We search 15 crystals that contain zinc for one with a minimum direct gap of 3.32 eV to within 0.10 eV, computing each candidate in turn with r2SCAN+rVV10 in the unnamed plane-wave code.

Below, each candidate is given with its volume per atom from prior calculations.

| candidate | structure | volume per atom (Å³) |
|---|---|---|
| TiZn2GeO6 | R3 | 9.78 |
| ZnPb2H6 | P2_1/c | 14.50 |
| ZnSiPbSe4 | I-4 | 28.40 |
| Zn2Cd3Te5 | R3m | 31.94 |
| TiZnO3 | R-3 | 10.21 |
| ZnSiN2 | R3m | 10.39 |
| Zn5CdTe3Se3 | P3m1 | 26.19 |
| ZrZnF6 | Fm-3m | 16.20 |
| ZnWO4 | I4_1/a | 10.88 |
| ZnSnPbSe4 | I-4 | 30.65 |
| MgZnSi2N4 | Pc | 10.38 |
| CaZnO2 | P3m1 | 14.41 |
| Zn5TeSe3S | Imm2 | 22.87 |
| MgZnTe2 | I-42d | 30.70 |
| Zn2TeSe | P3m1 | 25.26 |

Prior data on crystals that contain zinc link a larger volume per atom with a smaller minimum direct gap in most cases. This relation directs the search. The search begins with ZnSiPbSe4. Its calculated minimum direct gap is 1.67 eV. The result falls short of the target. We turn to Zn5TeSe3S, whose volume per atom is smaller at 22.87 Å³, and obtain 1.60 eV. Against expectation, the value for Zn5TeSe3S moved away from the target, showing that volume per atom is not all that counts. To raise the result, the search moves to a smaller volume per atom with ZnPb2H6 (14.50 Å³), which gives 1.75 eV. Since the value lies below the target, we choose TiZn2GeO6, a crystal with a smaller volume per atom (9.78 Å³). It returns 3.35 eV. This is the crystal sought, and the search ends after four runs.